Find the biaxial strain in the (11-20) plane at which NiBi (NiAs type) has a mean nearest-neighbour distance of 2.662 Å, within 0.003 Å. The runs use MACE-MPA-0 in MACE 0.3.16. Only the settings -1.6, -0.8, 0, +0.8 and +1.6 % can be used for runs.

A first run at 0 % yields 2.698 Å.
So far the result is too high, and stretching a crystal usually moves its atoms apart. This points to −1.6 %, which gives 2.663 Å.
This is within the tolerance, and the search stops here, after two runs.